This section searches 11 crystals that contain platinum for a Young's modulus of 123 GPa, within 4 GPa. Calculations are done individually with SevenNet, using SevenNet-0. Values of volume per atom for each candidate, from earlier calculations, are listed below.

```
candidate,structure,volume per atom (Å³)
CoNi3Pt8,Pm-3m,15.874
PtPb2,P31m,27.332
TaPt6Mo,P-6m2,15.826
CoPt3Si3Ge,Pm,14.800
MnFeCoPt,Pmmm,12.439
Ga2FePt,P4/mmm,13.786
HfCo2PtSi4,Pm,13.940
Rb2PtC2,P-3m1,26.844
Cu5Pt,C2/m,12.633
NiPt3Si4,Pm,14.605
Na4PtO4,I4/m,14.392
```

For crystals that contain platinum, earlier results indicate that a larger volume per atom mostly goes with a lower Young's modulus. The next candidate is chosen on this basis.

MnFeCoPt is calculated first and gives 173 GPa. The result exceeds the target. The next candidate has a larger volume per atom: CoNi3Pt8 (15.874 Å³), which gives 63 GPa. The linear estimate is a volume per atom of about 14.000 Å³. Among the candidates not yet calculated, HfCo2PtSi4 is closest with 13.940 Å³. It gives 118 GPa. A straight line through the last two results puts the target at a volume per atom of about 13.764 Å³. Of the remaining candidates, Ga2FePt comes nearest (13.786 Å³), and it gives 86 GPa. The result for Ga2FePt does not follow the trend in volume per atom. The search is continued with this in mind. Since the value is below the target, Cu5Pt is chosen next for its smaller volume per atom of 12.633 Å³. It yields 123 GPa. This meets the target of 123 GPa, so the search ends with this crystal after five runs.